# Biaxial strain in the (0001) plane and the volume per atom of W2Se3S (P3m1)

This section records a search for the biaxial strain in the (0001) plane at which the volume per atom of W2Se3S (P3m1) equals 19.07 Å³ to within 0.03 Å³. All runs used LDA in SIESTA. My runs can be set up at -0.75, 0, +0.75 and +1.5 % and nowhere else.

A first calculation at −0.75 % gives 18.62 Å³. So far the value is too low. Since stretching a crystal usually gives it more volume, I moved to 0 %, which gives 18.84 Å³. A straight line through the last two runs reaches the target at about +0.78 %. The nearest setting available is +0.75 %, which gives 19.06 Å³. This is within the tolerance, so I ended the search here.